Among 11 crystals that contain vanadium, which reaches a density of 10.0 g/cm³ to within 0.3 g/cm³? UPET 0.3.1 calculations with PET-OMat-S, one candidate at a time, will tell. The mean atomic mass of each candidate, known beforehand, is listed below.

\begin{tabular}{lrr}
\hline
candidate & structure & mean atomic mass (u) \\
\hline
Ca3VSbO7 & I4mm & 34 \\
VWSb2 & P-3m1 & 120 \\
VWCN & I-4m2 & 65 \\
Nb3V3GeSn & Pmm2 & 78 \\
SrMgZrVO6 & F-43m & 35 \\
HfTiNbVO8 & Pm & 42 \\
VCrW2N4 & P2/m & 66 \\
Hf2Ti2VN5 & I4/mmm & 57 \\
VMnO4 & Pmn2\_1 & 28 \\
NaVZnO4 & Cmcm & 29 \\
Ta2VOs & Heusler & 151 \\
\hline
\end{tabular}

The mean atomic mass serves as a guide here, since earlier results for crystals that contain vanadium show that a higher mean atomic mass mostly comes with a higher density.

Starting with NaVZnO4, the density comes out at 3.8 g/cm³.

Too low, so next comes a crystal with a higher mean atomic mass: VWSb2, at 120 u. It gives 9.3 g/cm³.

The value falls short of the target, so the next candidate has a higher mean atomic mass. Ta2VOs, at 151 u, gives 15.7 g/cm³.

After three runs, the search ends without a match. The results so far and the search rule place the wanted mean atomic mass between 120 u and 151 u, but none of the untried candidates falls in that range. The closest result was that of VWSb2, at 9.3 g/cm³.